A search of crystals of four elements for a specified minimum direct gap

From 10 crystals of four elements, a crystal is to be identified whose minimum direct gap is 1.388 eV, within 0.100 eV. The minimum direct gap is obtained one candidate at a time from LDA calculations in CP2K 2026.2. Earlier calculations give the following values of mean nearest-neighbour distance for the candidates.

```
candidate	mean nearest-neighbour distance (Å)
ScGaIn2N4 (Cm)	2.026
MgZrB2O6 (R-3)	1.521
AlGaIn2N4 (Pmm2)	2.034
ScGeSb3Te7 (P3m1)	2.937
Al3In2BN6 (Cm)	1.816
Zn2CdSeS2 (I-4m2)	2.367
K2CdSe2O6 (R-3m)	1.947
YGe2SbTe5 (P3m1)	2.934
GeBi2Sb2Te7 (P-3m1)	3.022
TiAl2PbO6 (I-42m)	1.947
```

Among crystals of four elements, the minimum direct gap has in earlier results mostly fallen as the mean nearest-neighbour distance rises, and the search is guided accordingly.

The first candidate is MgZrB2O6, whose minimum direct gap comes out as 4.396 eV. The result lies above the target. The next choice is therefore Zn2CdSeS2, whose mean nearest-neighbour distance of 2.367 Å is larger. Its result is 1.171 eV. The value is too low. Taking AlGaIn2N4 next, whose mean nearest-neighbour distance is 2.034 Å and thus smaller, gives 0.874 eV. The result for AlGaIn2N4 moved away from the target, contrary to the rule of thumb. The mean nearest-neighbour distance is therefore not all that determines the result. The search continues. As the value falls short of the target, the next candidate should have a smaller mean nearest-neighbour distance. This is Al3In2BN6, at 1.816 Å, which gives 1.831 eV. The value is too high. Taking TiAl2PbO6 next, whose mean nearest-neighbour distance is 1.947 Å and thus larger, gives 1.369 eV. The search is thus complete: this crystal meets the requirement within the tolerance.